To find a Debye temperature of 367.96 K within 20.00 K among 13 crystals that contain phosphorus, the candidates are calculated one by one with MACE-MPA-0 in MACE 0.3.16.

The table below lists each candidate together with its mean atomic mass, which is known beforehand.

| candidate | mean atomic mass (u) |
|---|---|
| Al2PN (Pmn2_1) | 24.7 |
| AlGa3SbP3 (P3m1) | 56.4 |
| Al2In2SbAs2P (P1) | 73.3 |
| CaMgSnPBr3 (Pmmm) | 64.8 |
| B6As2PN3 (P31m) | 24.0 |
| In2BAsP2 (I-4m2) | 62.9 |
| Y4P2O3 (P-6m2) | 51.7 |
| GaIn3P4 (Pmm2) | 67.3 |
| AlIn2As2P (P3m1) | 72.9 |
| Ga3In2P5 (R3m) | 59.4 |
| LuYBiP (R3m) | 126.0 |
| BaZrPI (R3m) | 96.6 |
| AlB3P4 (P-43m) | 22.9 |

Within crystals that contain phosphorus, earlier results link a higher mean atomic mass to a smaller value of Debye temperature in most cases. The candidates are chosen accordingly. Starting with BaZrPI, the Debye temperature is found to be 197.81 K. This result is too low, so the next candidate has a lower mean atomic mass: CaMgSnPBr3, with 64.8 u. It gives 231.06 K. Too low a value calls for a lower mean atomic mass, so Y4P2O3 (51.7 u) follows. It gives 354.63 K. This crystal matches the target 367.96 K, so the search stops here after three runs.